Ge2As2Te5 (P-3m1): adjusting strain along [11-20] under uniaxial stress to reach a chosen volume per atom

Task for Ge2As2Te5 (P-3m1): tune the strain along [11-20] under uniaxial stress until the volume per atom hits 27.507 Å³, within 0.010 Å³. All runs use rev-vdW-DF2 in Quantum ESPRESSO. We can run the calculations only at -1, -0.5, 0, +0.5 and +1 %.

The run at +0.5 % gives 27.666 Å³. The value so far is too high. Since stretching a crystal usually gives it more volume, the next run moves to -0.5 %, which gives 27.561 Å³.

We fit a straight line to the last two runs, which hits the target near -1.01 %. The run at -1 %, closest to that, gives 27.506 Å³. That lies close enough to 27.507 Å³, and the search ends after three runs.